Which of 11 crystals that contain silicon has a Young's modulus of 294.2 GPa, within 10.0 GPa? The Young's modulus is calculated with r2SCAN in VASP 6.6.1, one candidate at a time. Each candidate's volume per atom, as found in earlier calculations, appears in the table below.

| candidate | structure | volume per atom (Å³) |
|---|---|---|
| PdSi | NiAs type | 15.63 |
| Sr6SiGeO2 | P4/mmm | 25.71 |
| NiRuSi | half-Heusler | 13.65 |
| PdSi | CsCl type | 14.00 |
| Mg2SiPbP4 | I-4 | 23.48 |
| SiTe2 | I-42d | 34.59 |
| Si3GeC2 | Cmc2_1 | 13.19 |
| Si2PbC3 | P6_3mc | 12.76 |
| Si7Sn | P-4m2 | 21.70 |
| PtSi | Pnma | 15.09 |
| SiCO4 | F-43m | 13.24 |

Earlier results for crystals that contain silicon show that those with a larger volume per atom mostly have a lower Young's modulus. This guides the choice among the candidates.

Starting with SiCO4, the result is 203.8 GPa. The result is too low. A crystal with a smaller volume per atom follows, Si2PbC3 at 12.76 Å³, and gives 298.4 GPa. The result lies within the tolerance, so this crystal is the one sought. The search took two runs.